Among 9 crystals that contain boron, one is sought whose band gap lies within 0.05 eV of 3.40 eV. Each candidate is calculated in turn with HSE06@PBE in GPAW 26.7.0. The crystal structures had been relaxed beforehand with rev-vdW-DF2.

Below is the known mean atomic mass of every candidate.

| candidate | mean atomic mass (u) |
|---|---|
| InB2N3 (Amm2) | 30 |
| AlBN2 (P-3m1) | 16 |
| Ga3B3PN5 (P-6m2) | 29 |
| AlB3P2N2 (Cm) | 19 |
| Al2B2AsN3 (P-6m2) | 24 |
| B2PN (Pmm2) | 17 |
| GaB3As2N2 (Pmm2) | 35 |
| B2PN (P-6m2) | 17 |
| AlB3P2N2 (P3m1) | 19 |

The choice is guided by earlier results for crystals that contain boron: in most of them, a higher mean atomic mass is accompanied by a smaller band gap.

1. The first candidate is B2PN (Pmm2), and its band gap comes out at 2.01 eV.
2. The result falls short of the target. The next candidate therefore has a lower mean atomic mass: AlBN2 (16 u), which gives 3.42 eV.

The search stops at AlBN2, whose result of 3.42 eV meets the target. Total: two runs.